I look among 15 crystals of space group I-42d for one with a band gap of 2.045 eV within 0.100 eV, calculating each candidate in turn with LAK in VASP 6.6.1. The geometries used here had been relaxed with PBE in advance. Below, the candidates are listed with their known mean atomic mass.

| candidate | mean atomic mass (u) |
|---|---|
| ZnGeP2 | 50 |
| InCuSe2 | 84 |
| Si2PbN4 | 46 |
| AgBO2 | 38 |
| MgGeP2 | 40 |
| InAgSe2 | 95 |
| ZrSi2N4 | 29 |
| Ge2SiN4 | 33 |
| HfSi2N4 | 42 |
| MgHfN2 | 58 |
| GeSe2 | 77 |
| LiInTe2 | 94 |
| CdGeP2 | 62 |
| LiBO2 | 12 |
| MgGeAs2 | 62 |

Among crystals of space group I-42d, those with a higher mean atomic mass have mostly shown a smaller band gap in earlier results. I relied on this when selecting candidates. I start with LiBO2, whose band gap comes out at 8.305 eV. To bring the value down, I pick LiInTe2, with a higher mean atomic mass (94 u), and get 2.065 eV. This crystal meets the target of 2.045 eV, which ends the search.